To find the biaxial strain in the (001) plane that gives Si7Sn (Amm2) a volume per atom of 22.389 Å³ within 0.030 Å³, I ran a series of CHGNet 0.3.0 calculations with the chgnet package. I could run the calculations only at the following settings: -2, -1, 0, +1 and +2 %.

I began at -1 %, which gave 22.121 Å³. The last result was too low, and because stretching a crystal usually gives it more volume, the following run used 0 %. It returned 22.221 Å³.

From a straight line through the previous two runs, I estimated about +1.7 %. The nearest setting available was +2 %, where the value came out as 22.481 Å³. A straight line through the last two runs reaches the target at about +1.3 %. The nearest available setting is +1 %, and it gave 22.332 Å³. This search found no suitable setting. For the neighbouring settings +1 % and +2 %, the results lie on either side of 22.389 Å³, each outside the tolerance. I take +1 %, at 22.332 Å³, as the closest, and linear interpolation suggests about +1.4 %.